Which of 10 crystals that contain zirconium has a formation energy of −1.3893 eV/atom, within 0.0900 eV/atom? We calculate the formation energy for one candidate at a time, with PBEsol in Quantum ESPRESSO.

For each candidate, the mean nearest-neighbour distance from earlier calculations is listed below.

```
candidate             mean nearest-neighbour distance (Å)
ZrTi3O8 (C222)                                       1.94
ZrHfCd2O6 (Fm-3m)                                    2.20
ZrCoP (half-Heusler)                                 2.44
Zr2Ni2Si3Ge (Pm)                                     2.44
ZrTiMn2O6 (R3)                                       2.00
Zr2TiNbN4 (P4/mmm)                                   2.22
ZrNb2GeO8 (I-42m)                                    1.93
Zr2TiMo2N5 (R-3m)                                    2.17
ZrTi2VS8 (P2/m)                                      2.38
ZrTiO4 (Pc)                                          1.91
```

For crystals that contain zirconium, earlier results link a larger mean nearest-neighbour distance mostly to a higher formation energy. The next candidate is chosen accordingly.

Run 1, ZrCoP: −1.0572 eV/atom. The result is above the target, so the next candidate has a smaller mean nearest-neighbour distance. ZrTi2VS8, at 2.38 Å, gives −1.1863 eV/atom. Above target. The next candidate, Zr2TiNbN4, has a smaller mean nearest-neighbour distance of 2.22 Å and gives −1.7327 eV/atom. The search has ended without a match. The results so far and the search rule put the wanted mean nearest-neighbour distance between 2.22 Å and 2.38 Å, but no untried candidate falls in that range. The closest result came from ZrTi2VS8, with −1.1863 eV/atom.